The thickness of a film with (0001) faces is to be found at which Na3Bi (P6_3/mmc) has a mean nearest-neighbour distance of 3.100 Å, within 0.003 Å. Calculations are done with PBEsol in Quantum ESPRESSO. No settings other than 4.8, 9.6, 14.4 and 19.2 Å are available for runs.

The first run is made at 9.6 Å. Result: 3.143 Å. This lies above the target. For a second point, the run at 14.4 Å gives 3.149 Å. The last step went the wrong way. On the other side, 4.8 Å gives 3.100 Å. This result lies within the tolerance, so no further runs are needed. Total: three runs.